# GaSe (P6_3/mmc): adjusting strain along [1-100] under uniaxial stress to reach a given minimum direct gap

This entry determines, by mTASK calculations in VASP, the strain along [1-100] under uniaxial stress at which GaSe (P6_3/mmc) attains a minimum direct gap of 2.240 eV within 0.020 eV. The structures used here had been relaxed beforehand with r2SCAN+D3(BJ), not with the method of the calculations themselves. I can only run calculations at the following settings: -1.5, -0.75, 0, +0.75 and +1.5 %.

A first calculation at 0 % yields 2.413 eV.

The value is above the target. A single run does not tell me the direction, so I try +1.5 % next and get 2.252 eV. This result lies close enough to 2.240 eV, and the search ends after two runs.